For AlIn3N4 (P3m1), the share of Al replaced by Ga is varied until the mean nearest-neighbour distance reaches 2.073 Å, within 0.001 Å. Each value comes from PBEsol in VASP. Settings available for runs: 0, 33.3, 66.7 and 100 %. Intermediate values are not covered.

We start at 33.3 % and obtain 2.054 Å. That is too low, and one run does not show which way to go, so a second run is made at 100 %. It gives 2.072 Å. That is close enough to the target of 2.073 Å, and no further runs are needed.